### Effective electron mass across crystals of space group I-4: searching for a target value

We have 15 crystals of space group I-4 and want the one whose effective electron mass is 0.449 mₑ, give or take 0.060 mₑ. Each candidate is calculated separately with PBE in the unnamed code. Previous calculations have already provided the band gap of all candidates, as shown here:

| candidate | band gap (eV) |
|---|---|
| AlGaCu2S4 | 1.094 |
| ZnHgSiS4 | 1.674 |
| K2ZnSiSe4 | 2.210 |
| K2CdSiSe4 | 1.965 |
| BPO4 | 7.258 |
| Li2CdSiS4 | 3.119 |
| KIn2AgTe4 | 0.466 |
| Ga2CdTe4 | 1.054 |
| Zr2SiGeO8 | 3.986 |
| YPS4 | 1.807 |
| LiIn2CuS4 | 0.733 |
| Mg2SiSnN4 | 2.016 |
| ScPS4 | 1.504 |
| KIn2AgS4 | 0.922 |
| SrZrSnPbO6 | 3.302 |

Looking at earlier results for crystals of space group I-4, the ones with a larger band gap mostly show a larger effective electron mass, so the band gap serves as a guide in the choice.

The first candidate is KIn2AgS4, and its effective electron mass comes out at 0.179 mₑ. To bring the value up, the next candidate needs a larger band gap. That is ZnHgSiS4, with 1.674 eV, which gives 0.231 mₑ. The result is below the target, so I moved to a crystal with a larger band gap, namely K2ZnSiSe4 (2.210 eV). That gives 0.286 mₑ. Drawing a straight line through the last two points, the target sits near a band gap of 3.799 eV. The closest remaining crystal is Zr2SiGeO8, at 3.986 eV, which gives 1.651 mₑ. To bring the value down, the next candidate needs a smaller band gap. That is Li2CdSiS4, with 3.119 eV, which gives 0.364 mₑ. A linear estimate from the last two results suggests a band gap of about 3.176 eV. Among those left, SrZrSnPbO6 is closest with 3.302 eV. Its result is 0.427 mₑ. So this crystal is the one, found after six runs.